This section identifies a crystal among 11 crystals of space group Im-3 whose lattice parameter a equals 7.535 Å within 0.070 Å. Each candidate is calculated in turn with SevenNet-0 in SevenNet.

The table below lists the mean atomic mass, which we know in advance for all candidates.

```
candidate    mean atomic mass (u)
CaTi4Cu3O12                 30.71
BaFe4Sb12                  107.17
CoP3                        37.96
TiAl12                      28.59
CaFe4Sb12                  101.45
RhSb3                      117.05
Al12W                       39.05
CoSb3                      106.05
CoAs3                       70.92
LaFe4Sb12                  107.26
IrSb3                      139.38
```

The choice follows a trend from earlier results: among crystals of space group Im-3, a higher mean atomic mass mostly comes with a larger lattice parameter a. The search begins with IrSb3, which yields 9.396 Å. The result lies above the target, which points to Al12W with its lower mean atomic mass of 39.05 u. It yields 7.587 Å. This crystal is therefore the one we look for, and the search ends.